This section looks for the strain along [001] under uniaxial stress at which the Fermi velocity of ZrN (rock salt) is 10.01 ×10⁵ m/s, within 0.01 ×10⁵ m/s. All runs use rev-vdW-DF2 in CP2K. Calculations can be carried out only at the following settings: 0, +0.75, +1.5 and +2.25 %.

Starting at 0 %, the result is 10.20 ×10⁵ m/s. With the first run at the end of the available range and its result too high, all remaining candidates lie on one side. +0.75 % is tried next and gives 10.11 ×10⁵ m/s. From a linear estimate through the last two runs, the target lies near +1.58 %. The run at +1.5 %, the closest available, gives 10.01 ×10⁵ m/s. That result lies within the tolerance, so the search stops here after three runs.

For reference, the complete set of runs is collected here in the order they were made.

<table>
<tr><th>strain (%)</th><th>mean Fermi velocity (×10⁵ m/s)</th></tr>
<tr><td>0</td><td>10.20</td></tr>
<tr><td>0.75</td><td>10.11</td></tr>
<tr><td>1.5</td><td>10.01</td></tr>
</table>